Here the task is to pick, out of 10 crystals that contain palladium, one whose transverse speed of sound is 1.18 km/s, within 0.04 km/s. Each candidate is run separately with SevenNet-0 in SevenNet.

The table below lists the volume per atom of each candidate, as known from earlier calculations.

<table>
<tr><th>candidate</th><th>volume per atom (Å³)</th></tr>
<tr><td>Co2Cu4PdPt (P4mm)</td><td>12.575</td></tr>
<tr><td>Ni2PdPt (I4/mmm)</td><td>13.347</td></tr>
<tr><td>PdPt7Si7Ge (Pm)</td><td>15.613</td></tr>
<tr><td>Ag2PdSn (Pm)</td><td>18.416</td></tr>
<tr><td>NiAg4PdSn2 (Pm)</td><td>17.662</td></tr>
<tr><td>Ni2PdPtGe4 (Pm)</td><td>15.110</td></tr>
<tr><td>Ni2PdIrGe4 (Pm)</td><td>14.973</td></tr>
<tr><td>YbPdPt4 (Cmmm)</td><td>18.284</td></tr>
<tr><td>Fe2CoNi3Pd2 (C2/m)</td><td>12.146</td></tr>
<tr><td>NiPdPtRu (Pmmm)</td><td>14.010</td></tr>
</table>

Going by earlier results for crystals that contain palladium, those with a larger volume per atom mostly have a lower transverse speed of sound. This guides which one to try.

First up is Fe2CoNi3Pd2, which gives 2.32 km/s. Too high. Moving to a larger volume per atom, the next candidate is YbPdPt4 at 18.284 Å³, giving 1.78 km/s. To bring the value down, Ag2PdSn is next, as its volume per atom is larger (18.416 Å³). The result is 1.19 km/s. Close enough: this is the crystal that was wanted.